### Screening of crystals of the NiAs type for a chosen lattice parameter a

Which of 12 crystals of the NiAs type has a lattice parameter a of 4.130 Å, within 0.040 Å? To answer this, the lattice parameter a was calculated for one candidate at a time with OFR2 in VASP.

The mean atomic mass is already known for every candidate and is listed below.

```
candidate  mean atomic mass (u)
TiTe                       87.7
AuSn                      157.8
BeTe                       68.3
HfS                       105.3
PbTe                      167.4
AlAs                       51.0
HfTe                      153.0
AlP                        29.0
NbS                        62.5
ZrTe                      109.4
TiGe                       60.2
TiS                        40.0
```

Earlier results for crystals of the NiAs type show that those with a higher mean atomic mass mostly have a larger lattice parameter a. This trend guided the choice of candidates.

1. The first candidate is HfS, with a calculated lattice parameter a of 3.305 Å.
2. Since the value is below the target, the next choice is PbTe, whose mean atomic mass is higher at 167.4 u. The result is 4.479 Å.
3. From a straight line through the two most recent results, the target corresponds to a mean atomic mass of roughly 148.9 u. The nearest remaining candidate, HfTe (153.0 u), gives 3.654 Å.
4. A linear estimate from the last two results places the target near a mean atomic mass of 161.3 u, so AuSn, at 157.8 u the closest among those left, is calculated next. It yields 4.329 Å.

No crystal meeting the criterion was found. Taken together, the computed results and the search rule place the required mean atomic mass between 153.0 u and 157.8 u, and none of the candidates not yet computed lies in this window. The nearest value obtained was 4.329 Å, for AuSn.